The question is which biaxial strain in the (001) plane brings the density of Ta2Mn2O7 (Fd-3m) to 7.023 g/cm³, within 0.010 g/cm³. Each run uses SevenNet-l3i5 in SevenNet 0.13.0. Available settings for runs: -0.8, 0, +0.8 and +1.6 %, and none in between.

The search starts at 0 % and gets 6.958 g/cm³. The current value is too low. As stretching a crystal usually lowers its density, the search steps to -0.8 % and obtains 7.029 g/cm³. That is close enough to 7.023 g/cm³, within tolerance, so no further run is made. Interpolation between the runs gives about -0.732 % for exactly 7.023 g/cm³.